Finding the biaxial strain in the (001) plane that gives CaMnFeP2 (I-4m2) a target mean nearest-neighbour distance

At which biaxial strain in the (001) plane does the mean nearest-neighbour distance of CaMnFeP2 (I-4m2) come to 2.3799 Å, within 0.0020 Å? Calculations with PBEsol in Quantum ESPRESSO answer the question. A run is possible at -2, -1, 0, +1 and +2 %, and at no setting in between or beyond.

A first run at 0 % returns 2.3560 Å. The value so far is too low. Since stretching a crystal usually moves its atoms apart, the search moves to +1 %, which gives 2.3668 Å. A straight line through the last two runs reaches the target at about +2.2 %. The nearest available setting is +2 %, which gives 2.3786 Å. That matches the target of 2.3799 Å within the tolerance, and the search ends after three runs.